Among 13 crystals that contain germanium, a crystal with an effective hole mass of 1.352 mₑ, to within 0.060 mₑ, was sought. Candidates were calculated one after another with r2SCAN, using GPAW. Previously calculated values of the band gap for the candidates were as follows.

\begin{tabular}{lrr}
\hline
candidate & structure & band gap (eV) \\
\hline
Ge2PN3 & P2\_1 & 1.1 \\
Cs2GeH6 & Fm-3m & 2.0 \\
SiGeO4 & P2\_1/c & 3.9 \\
SiGe5 & Imm2 & 0.6 \\
Hf3Ge3N8 & P-6 & 2.1 \\
Ga4SiGeSe2 & I-4 & 1.2 \\
Si2Ge3Sn & Cm & 0.4 \\
Si4Ge5Sn & Cm & 0.5 \\
Si3Ge2Sn & P3m1 & 0.5 \\
Si8Ge3Sn & C2 & 0.6 \\
Zr2SiGeO8 & Imm2 & 3.0 \\
ZrPtGe & half-Heusler & 1.3 \\
Ru2Ge3 & P-4c2 & 0.4 \\
\hline
\end{tabular}

Earlier results for crystals that contain germanium showed that those with a larger band gap mostly had a larger effective hole mass, and this guided the choice of candidates. The first calculation, for Si2Ge3Sn, yielded 0.108 mₑ. As the value fell short of the target, the next candidate was Zr2SiGeO8, whose band gap was larger at 3.0 eV. The result was 1.768 mₑ. A linear estimate based on the last two results gave a band gap of about 2.3 eV. The candidate Hf3Ge3N8, with 2.1 eV, was closest and resulted in 1.366 mₑ. This crystal satisfied the requirement of 1.352 mₑ, and the search closed after three runs.